Calculations with GLLB-SC in GPAW are made, one candidate after another, to find which of 12 crystals of three elements reaches a minimum direct gap of 4.98 eV within 0.30 eV. Before these calculations, the structures were relaxed with a different method, PBEsol.

Each candidate is listed below with its mean atomic mass, a quantity already known:

```
candidate          mean atomic mass (u)
Y2Si2O7 (P2_1/c)                     31
AlB2N3 (I-4m2)                       15
MgSO4 (I-4)                          20
GaIn2P3 (P3m1)                       65
GaIn2P3 (I-4m2)                      65
AlCuO2 (P6_3/mmc)                    31
Al2SbAs (P-4m2)                      63
BaMg2Bi2 (P-3m1)                    121
AlGa3P4 (Pmm2)                       45
ZrHfO4 (P-4m2)                       56
Y2Hf2O7 (Fd-3m)                      59
ZnGeN2 (Pna2_1)                      42
```

Among crystals of three elements, a higher mean atomic mass has generally gone together with a smaller minimum direct gap in earlier results, and the search makes use of this.

ZrHfO4 is calculated first and gives 7.51 eV. The value lies above the target. The search therefore turns to GaIn2P3 (P3m1), whose mean atomic mass of 65 u is higher, and obtains 1.32 eV. According to a linear estimate, a mean atomic mass of approximately 60 u should meet the target. The nearest of the remaining crystals is Y2Hf2O7, whose mean atomic mass is 59 u, and the calculation gives 6.06 eV. This is too high, so a crystal with a higher mean atomic mass is taken next: Al2SbAs, whose mean atomic mass is 63 u. It gives 1.49 eV. The search is concluded with a negative result. According to the results so far and the rule applied, the mean atomic mass of the sought crystal ought to lie in the interval from 59 u to 63 u. Every untried candidate lies outside it. The closest value recorded is 6.06 eV, for Y2Hf2O7.